## Picking one of the films that contain indium by its ionisation energy

Among 15 films that contain indium, we looked for one with an ionisation energy of 5.38 eV, within 0.04 eV. The ionisation energy was calculated with r2SCAN in VASP, candidate by candidate.

The band gap of every candidate was already known from earlier calculations. Here they are.

\begin{tabular}{lrrr}
\hline
candidate & crystal structure & film & band gap (eV) \\
\hline
In6SbAs2P3(10-10) & P31m & 6.5 Å & 1.18 \\
AlGaInAs3(010) & Imm2 & 8.2 Å & 1.32 \\
ScInO3(0001) & R-3 & 19.1 Å & 3.50 \\
InP(11-20) & wurtzite & 4.2 Å & 2.29 \\
InI(001) & Cmcm & 7.0 Å & 2.20 \\
InBiS2(010) & P2\_1/m & 11.1 Å & 0.68 \\
AlGa4InN6(010) & Cm & 4.9 Å & 1.58 \\
Ga2In2AsN3(11-20) & R3m & 5.3 Å & 0.54 \\
GaInBiAs(11-20) & R3m & 13.2 Å & 0.48 \\
Ga2In3Sb2As3(11-20) & R3m & 8.6 Å & 1.10 \\
GaInSb2(100) & Pmn2\_1 & 4.5 Å & 1.25 \\
GaInAs2(11-20) & P3m1 & 8.3 Å & 1.57 \\
In3Sb2As(100) & I-4m2 & 9.0 Å & 0.87 \\
GaIn4As5(100) & I-4 & 14.2 Å & 1.00 \\
Ga2InP3(10-10) & P6\_3mc & 10.2 Å & 1.35 \\
\hline
\end{tabular}

Earlier results for films that contain indium showed a pattern. Those with a larger band gap mostly had a higher ionisation energy. This guided the choice.

First came Ga2In2AsN3(11-20). Its ionisation energy was 5.15 eV.

This was too low. We picked In3Sb2As(100), with a larger band gap of 0.87 eV. The result was 4.81 eV.

The value for In3Sb2As(100) went the wrong way. Band gap did not explain everything. We kept searching. Since the value was below the target, we chose a crystal with a larger band gap. The choice was GaInAs2(11-20), at 1.57 eV, which gave 5.38 eV.

This was the crystal we were looking for. The search stopped.